To find the biaxial strain in the (111) plane at which BP (zinc blende) had a phonon-limited electron mobility at 300 K of 712.15 cm²/(V s), within 50.00 cm²/(V s), a series of r2SCAN calculations was run in VASP. Mobilities combine HSE06 bands (VASP) with GGA electron–phonon couplings (Quantum ESPRESSO). Runs could be performed only at -3.6, -2.4, -1.2 and 0 %.

The first run, at 0 %, gave 1513.84 cm²/(V s). Since the first run was at the limit of the range and gave too high a value, every remaining candidate lay on one side of it. The following run used −1.2 % and returned 1241.32 cm²/(V s). A linear estimate from the last two runs put the target at about −3.5 %, so the next run was made at the nearest available setting, −3.6 %. It gave 589.97 cm²/(V s). Because the target was enclosed by the results at −3.6 % and −1.2 %, the next run was made in between, at −2.4 %, giving 744.99 cm²/(V s). This met the target within the tolerance, which concluded the search.